Calculations with PET-OMat-S, carried out in UPET for one candidate after another, are used to find which of 12 crystals that contain titanium has a Young's modulus of 202 GPa within 7 GPa.

Earlier calculations give the formation energy of each candidate, as listed in the following table.

```
candidate   structure  formation energy (eV/atom)
TiMo3N4         Pm-3m                     -0.5256
Ti2AlSb          Pmmm                     -0.3026
TiTaAl2          Pmmm                     -0.3245
HfTiNbWN4        P2/m                     -1.1107
Ti2RuSi2       P4/mbm                     -0.7979
Ti2VSi         P4/mmm                     -0.4215
TiWSi2Ge2        F222                     -0.2730
TiZnIn2N4       P-6m2                     -0.2702
Ti3NbSi8           Cm                     -0.5254
Ti2Ni2SiGe     P2_1/m                     -0.7417
TiTaAlW          P4mm                     -0.2291
Li4Zr3Ti         I4mm                      0.0968
```

In the search that follows, one guide is the trend seen earlier for crystals that contain titanium: where the formation energy is higher, the Young's modulus is mostly lower. A first calculation, for TiMo3N4, yields a Young's modulus of 174 GPa. Being too low, the value points to a lower formation energy. Accordingly, Ti2Ni2SiGe (-0.7417 eV/atom) is calculated next, giving 206 GPa. Here the target of 202 GPa is met, and the crystal in question has been found after two runs.